The task is to pick out, from 9 films that contain zinc, one with an electron affinity of 3.7 eV within 0.1 eV. The candidates are calculated singly with PW91 in GPAW. Before these calculations, we relaxed all structures with PBEsol. Here is the band gap of every candidate, as found in earlier calculations.

\begin{tabular}{lrrr}
\hline
candidate & crystal structure & film & band gap (eV) \\
\hline
Zn2SeS(11-20) & R3m & 5.8 Å & 2.20 \\
MgZn2CdO4(010) & – & 11 Å, Cd at the surface & 0.68 \\
Zn6Te5Se(100) & C2 & 6.4 Å & 1.71 \\
ZnCdSe2(11-20) & P3m1 & 8.3 Å & 1.79 \\
ZnCd2Te3(11-20) & P3m1 & 4.5 Å & 2.34 \\
MgZnO2(010) & – & 11 Å, Mg at the surface & 1.74 \\
ZnCdHgSe3(11-20) & P3m1 & 8.4 Å & 1.19 \\
ZnHgSe2(11-20) & P3m1 & 8.3 Å & 1.29 \\
Zn2Si2Sb2AsP(11-20) & – & 8 Å, P at the surface & 0.39 \\
\hline
\end{tabular}

Previous calculations on films that contain zinc show a pattern: where the band gap is larger, the electron affinity is mostly smaller. This steers our choice.

Our first calculation, for ZnHgSe2(11-20), gives 4.4 eV. The value is too high, so we went for Zn2SeS(11-20), which has a larger band gap of 2.20 eV. It gives 3.7 eV. So this is the crystal we were looking for, and the search ends after two runs.